## Adjusting pressure to reach a set lattice parameter c for CoB (Pnma)

Task: find the pressure at which the lattice parameter c of CoB (Pnma) reaches 3.859 Å, within 0.003 Å. Calculations use r2SCAN in GPAW 26.7.0. No settings other than 0, 5, 10 and 20 GPa can be run.

A first run at 0 GPa gives a value of 3.891 Å.

Status: the value is too high. It is known that pressure usually shortens the lattice parameters. Setting 10 GPa lies on the side this indicates, and its result is 3.861 Å. The search ends here, since the result is close enough to the target. Total: two runs.